Here's a search through 11 crystals that contain aluminium for a density of states near the Fermi level of 0.33 states/eV per atom (tolerance 0.03 states/eV per atom). Each density of states near the Fermi level is an r2SCAN calculation in VASP, done one candidate at a time. From earlier calculations we already know the mean nearest-neighbour distance of every candidate:

```
candidate             mean nearest-neighbour distance (Å)
ZnAl4Ni (I422)                                       2.51
Hf2Al3 (Fdd2)                                        2.71
Ti2TaAl2W3 (C2)                                      2.57
Al5Cu4Au (Cm)                                        2.46
AlInSbN (P3m1)                                       2.16
Zr2TaAlW4 (P4/mmm)                                   2.81
CaAlGe (P-6m2)                                       2.73
Al2NiAg (Heusler)                                    2.62
BaAl2SnO6 (P4/mmm)                                   2.01
Al3Co (P6_3/mmc)                                     2.41
Al2Pd (antifluorite)                                 2.55
```

What helps here is that, in earlier results for crystals that contain aluminium, a larger mean nearest-neighbour distance has mostly come with a higher density of states near the Fermi level. So the mean nearest-neighbour distance can guide which one to check. I started with AlInSbN, which gives 0.19 states/eV per atom. The value falls short, so the search moves to a larger mean nearest-neighbour distance. Al3Co, with 2.41 Å, comes out at 0.17 states/eV per atom. Al3Co went in the opposite direction to what the mean nearest-neighbour distance suggested, so the mean nearest-neighbour distance is only a rough guide. Since the result is below the target, I picked a crystal with a larger mean nearest-neighbour distance, Al2Pd with 2.55 Å, and got 0.37 states/eV per atom. Drawing a straight line through the previous two points, the target should be near a mean nearest-neighbour distance of 2.52 Å. The nearest remaining candidate is ZnAl4Ni, at 2.51 Å, which gives 0.33 states/eV per atom. This one meets the target of 0.33 states/eV per atom, so the search ends here after four runs.